For 13 crystals of space group P-3m1, the aim was to find one with a Sommerfeld coefficient of 3.059 mJ/(K²·mol of atoms), within 0.090 mJ/(K²·mol of atoms). The Sommerfeld coefficient was obtained one candidate at a time, with PBEsol+DMFT in w2dynamics 1.1.5 on the bands of Quantum ESPRESSO 7.5. All structures used here had first been relaxed with r2SCAN. DMFT describes the paramagnet at 600 K.

Listed below is the quasiparticle mass enhancement of each candidate, taken from earlier calculations.

| candidate | mass enhancement |
|---|---|
| BaSr2V3O9 | 1.64 |
| GaNi9Ge2 | 1.61 |
| HfMo2C3 | 1.11 |
| Zr2VC3 | 1.14 |
| Al3Co2 | 1.34 |
| TiVN2 | 1.84 |
| Ti3PO2 | 1.40 |
| Zr2Nb4C3 | 1.05 |
| Ta2NbC3 | 1.02 |
| Zr2NbN3 | 1.05 |
| In3Rh2 | 1.08 |
| Ba3Nb2SnO9 | 1.41 |
| PdPtTe4 | 1.01 |

The candidates were chosen with the help of earlier results for crystals of space group P-3m1, in which a larger quasiparticle mass enhancement mostly goes together with a larger Sommerfeld coefficient.

The first calculation was done for PdPtTe4 and gave a Sommerfeld coefficient of 1.040 mJ/(K²·mol of atoms). To bring the result up, BaSr2V3O9 was taken next, as its quasiparticle mass enhancement of 1.64 is larger. It gave 1.366 mJ/(K²·mol of atoms). Too low a result was obtained, and the next candidate, TiVN2, was picked for its larger quasiparticle mass enhancement of 1.84. Its result is 3.093 mJ/(K²·mol of atoms). The tolerance is met, so this is the crystal that was being looked for.